### Reaching a chosen Fermi velocity in Ga2Cu (P4/mmm) by adjusting strain along [110] under uniaxial stress

At which strain along [110] under uniaxial stress does the Fermi velocity of Ga2Cu (P4/mmm) reach 10.965 ×10⁵ m/s, within 0.010 ×10⁵ m/s? To answer this, calculations with PBE in VASP are run at several settings. The settings available for the runs are limited to 0, +0.5, +1 and +1.5 %.

The first run, at 0 %, gives 11.029 ×10⁵ m/s.

The first run already used a setting at one end of the available range, and its value came out too high. Only settings on one side of it are therefore left to try, so the search moves on to +0.5 %, which gives 10.963 ×10⁵ m/s.

The result is close enough to the target value of 10.965 ×10⁵ m/s to fall within the tolerance, and the search is complete after two runs.

By interpolating between the results, we estimate that 10.965 ×10⁵ m/s exactly would correspond to about +0.485 %.